For PbSb2O6 (P-31m), which biaxial strain in the (0001) plane gives a density of 6.824 g/cm³ within 0.010 g/cm³? Calculations with LAK in VASP decide. Runs can be made only at -4.5, -3, -1.5 and 0 %.

Run 1 (0 %): 6.737 g/cm³.

It is known that stretching a crystal usually lowers its density. With the value too low, the search moves to -3 %, which gives 6.920 g/cm³.

The linear estimate is about -1.4 %, and the nearest setting available is -1.5 %. It gives 6.824 g/cm³.

The result lies within the tolerance around the target 6.824 g/cm³. The search stops after three runs.